Matching a set lattice parameter a for VReTe3S (P3m1) by varying the pressure

The aim is to find the pressure at which the lattice parameter a of VReTe3S (P3m1) reaches 3.40 Å, to within 0.01 Å. This is determined from calculations with r2SCAN+D3(BJ) in VASP 6.6.1. The settings open to calculation are limited to 0, 1, 2, 3 and 4 GPa.

The initial calculation, at 2 GPa, returns 3.43 Å. At this stage the result is too high. It is known that pressure usually shortens the lattice parameters, so the search moved to 4 GPa, which gave 3.38 Å. The last two runs, joined by a straight line, reach the target at approximately 3.2 GPa. The next run is therefore at 3 GPa, which gives 3.40 Å. This lies within the tolerance, so the search ends here.